Using PET-MAD-S 1.6 in UPET, we search for the strain along [010] under uniaxial stress that gives Ni4SiGe (Pmn2_1) a density of 8.30 g/cm³, within 0.01 g/cm³. At settings other than -1, 0, +1 and +2 %, no runs could be done.

The first run, at 0 %, gives 8.38 g/cm³.

Up to this point the value was too high. It is known that stretching a crystal usually lowers its density, so the search moved to +1 % and obtained 8.34 g/cm³.

A straight line through the last two runs reaches the target at about +2.0 %. The nearest available setting is +2 %, which gives 8.30 g/cm³.

The result lies close enough to 8.30 g/cm³ to count as a match, and the search stopped here.